# Tuning the lattice parameter a of FeCo2Ni (R3m) by share of Co replaced by Pt

The aim of this series is to determine at which share of Co replaced by Pt the lattice parameter a of FeCo2Ni (R3m) reaches 2.624 Å, within 0.006 Å. Calculations with EAM in LAMMPS are used to answer this. It should be noted that results can be obtained only at 0, 25, 50 and 75 %.

The initial run was made at 50 % and produced 2.579 Å. The result lies below the target. Since one run alone does not indicate the direction of change, a further calculation was performed at 25 %. It gave 2.546 Å.

On a straight-line estimate through the last two results, the target lies at about 84 %. The next run was therefore made at 75 %, the nearest possible setting, and gave 2.626 Å. The tolerance is met, and the search is accordingly closed.